Among 11 crystals that contain titanium, I searched for one with a bulk modulus of 100.6 GPa, within 6.0 GPa. The calculations used PBE in Quantum ESPRESSO, one candidate per run. Each candidate's volume per atom is known from earlier calculations, as follows:

| candidate | structure | volume per atom (Å³) |
|---|---|---|
| TiCO4 | I4_1/amd | 8.62 |
| YTi3N4 | Pm-3m | 10.90 |
| TiN | rock salt | 9.58 |
| SrTi2PbO6 | P4mm | 12.77 |
| TiSnO4 | Cmmm | 11.59 |
| HfTi2N3 | P-3m1 | 10.35 |
| Sc2Ti2O7 | Fd-3m | 10.92 |
| Hf3Ti | Cu3Au type | 21.30 |
| Hf2TiSi3C6 | P31m | 12.80 |
| HfTiPb2O6 | Fm-3m | 13.40 |
| YTiO3 | cubic perovskite | 11.73 |

For crystals that contain titanium, earlier results link the two properties in opposite directions. Those with a larger volume per atom mostly have a lower bulk modulus. I picked candidates on that basis.

1. The search began with YTiO3. That gives 189.7 GPa.
2. That is too high. So the next candidate has a larger volume per atom: HfTiPb2O6, at 13.40 Å³. It gives 168.0 GPa.
3. The result is above the target. I moved to a crystal with a larger volume per atom, Hf3Ti with 21.30 Å³. It comes out at 103.0 GPa.

So this is the crystal that meets 100.6 GPa.